The task is to find the biaxial strain in its plane at which the film height of WMoTe2S2 (single layer) reaches 3.63 Å, within 0.01 Å. We answer this with r2SCAN calculations in VASP. Runs can only be done at the following settings: 0, +1.2, +2.4 and +4.8 %.

We start at 0 % and get 3.67 Å. The first run used the setting at one end of the range, and its result was already too high. That leaves only the settings on one side, so the next run uses +2.4 %, which gives 3.59 Å.

Drawing a straight line through the last two results, the target lies near +1.2 %. The nearest available setting, +1.2 %, gives 3.63 Å. At +1.2 % the value is 3.63 Å, which is close enough to 3.63 Å. This took three runs.